# Finding the biaxial strain in its plane that gives Sn5SeS9 (single layer) the wanted band gap

We want the biaxial strain in its plane at which Sn5SeS9 (single layer) has a band gap of 1.205 eV, within 0.005 eV. The calculations for this are done with PBEsol in GPAW 26.7.0. The available settings are 0, +1, +2 and +3 %, and runs can only be done at these values.

At +3 %, the first calculation gives 1.236 eV. Here is what we know so far: the first run used the end of the range, and its value is too high. The remaining settings all lie on one side of it. Trying +2 % next, we get 1.204 eV. That meets the target: at +2 %, the value is 1.204 eV. We needed two runs to get here. Interpolating between the runs, the value would be exactly 1.205 eV at about +2.03 %.